Using SCAN in VASP, we compute the minimum direct gap of 14 crystals that contain indium one by one until a candidate reaches 2.863 eV within 0.080 eV. The crystal structures come from a prior relaxation with PBEsol.

The following table gives the known mean atomic mass of each candidate.

```json
[
  {"candidate": "In3As2P", "structure": "Imm2", "mean atomic mass (u)": 87.55},
  {"candidate": "In2AsP", "structure": "P3m1", "mean atomic mass (u)": 83.88},
  {"candidate": "InAlSb2", "structure": "P-4m2", "mean atomic mass (u)": 96.33},
  {"candidate": "In2CuPS2", "structure": "I-4m2", "mean atomic mass (u)": 64.71},
  {"candidate": "InBN2", "structure": "P3m1", "mean atomic mass (u)": 38.41},
  {"candidate": "GaInO3", "structure": "P6_3/mmc", "mean atomic mass (u)": 46.51},
  {"candidate": "ScInO3", "structure": "P6_3/mmc", "mean atomic mass (u)": 41.55},
  {"candidate": "Y2ScInN4", "structure": "R3m", "mean atomic mass (u)": 49.20},
  {"candidate": "AlGaInSb3", "structure": "Imm2", "mean atomic mass (u)": 96.13},
  {"candidate": "Ga2In2AsP3", "structure": "Pmm2", "mean atomic mass (u)": 67.12},
  {"candidate": "AlInSbAs", "structure": "Pmm2", "mean atomic mass (u)": 84.62},
  {"candidate": "Ga3In2N5", "structure": "R3m", "mean atomic mass (u)": 50.88},
  {"candidate": "Al2GaIn2As5", "structure": "Cm", "mean atomic mass (u)": 72.79},
  {"candidate": "Al2GaIn2P5", "structure": "Cm", "mean atomic mass (u)": 50.82}
]
```

The choice of candidates follows a trend seen in earlier results for crystals that contain indium. In these, a higher mean atomic mass usually comes with a smaller minimum direct gap. Our first calculation, for AlInSbAs, gives 0.390 eV. To bring the value up, we move to ScInO3, which has a lower mean atomic mass (41.55 u). Its result is 2.869 eV. The value matches the target of 2.863 eV within the tolerance, so this crystal ends the search after two runs.